We seek the pressure at which SiO2 (P6_3/mmc) has a volume per atom of 16.198 Å³, to within 0.030 Å³. The volume per atom is calculated with non-SCC DFTB using DFTB+ 25.1. Consider only 0, 2, 4 and 6 GPa, since runs at any other setting are not possible here.

A first calculation at 2 GPa gives 16.021 Å³. The current result is too low. It is known that pressure lowers the volume per atom. The search therefore moves to 0 GPa, which gives 16.214 Å³. The value is accepted. In total, two runs were made.